Tuning the mean nearest-neighbour distance of ZrTi2N3 (Immm) by biaxial strain in the (001) plane

At which biaxial strain in the (001) plane does the mean nearest-neighbour distance of ZrTi2N3 (Immm) reach 2.1173 Å, within 0.0020 Å? We answered this with calculations using PBE in VASP. Calculations are available only at -3, -2, -1 and 0 %, so the answer is limited to these settings.

We started at 0 %, which gives 2.1418 Å. It is known that stretching a crystal usually moves its atoms apart. As the value so far is too high, the search turned to -2 %, where the result was 2.1161 Å. The result falls within the tolerance, so no further runs are needed. In total the search took two runs.